At which biaxial strain in its plane does the mean nearest-neighbour distance of WS2 (single layer) reach 2.4337 Å, within 0.0007 Å? Calculations with PBE in VASP 6.6.1 answer this. Sampling is restricted to 0, +0.5, +1 and +2 %, with nothing in between.

Starting at 0 % yields 2.4198 Å. The value so far is too low. Since stretching a crystal usually moves its atoms apart, the next run moves to +1 %, which gives 2.4267 Å.

By a linear estimate, the target lies at about +2.01 %. Running at the nearest setting, +2 %, yields 2.4339 Å. This falls within the tolerance, so the search for 2.4337 Å ends with three runs.